### Finding the pressure that gives Cs4TiGeCl12 (R-3m) a chosen mean nearest-neighbour distance

For Cs4TiGeCl12 (R-3m), we want the pressure that gives a mean nearest-neighbour distance of 2.61 Å within 0.01 Å. Calculations with PBE in the unnamed code settle this. The set of possible settings is limited to 0, 2, 4 and 8 GPa.

The first run, at 0 GPa, gives 2.67 Å.
So far the result is too high, and pressure usually brings the atoms closer together. That points to 4 GPa as the next setting. It gives 2.59 Å.
The runs at 0 GPa and 4 GPa bracket the target. A run at 2 GPa, between the two, gives 2.61 Å.
That is within the tolerance, which ends the search after three runs.